Dependence of the density of SrZn2SbAs (P3m1) on the share of As replaced by P

The aim is to find the share of As replaced by P at which the density of SrZn2SbAs (P3m1) reaches 5.62 g/cm³, within 0.02 g/cm³. Calculations with PET-OMAD-S in UPET are used to answer this. Calculations are available only at the settings 0, 33.3, 66.7 and 100 %.

The initial run is made at 100 % and gives 5.36 g/cm³. The result of the first run, made at an end of the range, is too low. Only settings on one side are left, and 33.3 % comes next, giving 5.61 g/cm³. The result falls within the tolerance, which ends the search after two runs.